Among 11 films with (111) faces, we look for one with an electron affinity of 1.999 eV, within 0.200 eV, calculating the electron affinity with PBEsol in GPAW 26.7.0 for one candidate at a time.

Each candidate's band gap is already available from earlier calculations, and we list these values here.

```
candidate,crystal structure,film,band gap (eV)
Na2S(111),–,"11 Å, Na at the surface",2.422
Rb2PdCl6(111),Fm-3m,22.7 Å,1.244
Si4F(111),–,"13 Å, H-capped, F at the surface",0.695
CaClF(111),–,"8 Å, F at the surface",4.746
SrCl2(111),fluorite,8.0 Å,5.251
Cs2SnI6(111),Fm-3m,6.7 Å,0.563
Mg2Si(111),–,"15 Å, Mg at the surface",0.378
SrF2(111),fluorite,6.7 Å,6.419
Cs2TiCl6(111),Fm-3m,17.6 Å,2.281
Rb2TiCl6(111),Fm-3m,22.8 Å,2.150
Cs2SnBr6(111),Fm-3m,18.7 Å,1.434
```

For films with (111) faces, earlier results indicate that the electron affinity is mostly smaller where the band gap is larger. We rely on this when choosing candidates. We begin with Cs2TiCl6(111), whose electron affinity comes out at 4.314 eV. Since the value is too high, the next candidate should have a larger band gap. We chose SrCl2(111), with 5.251 eV, and found 1.979 eV. This is within the tolerance of the target value, so this crystal is the one we were looking for, found after two runs.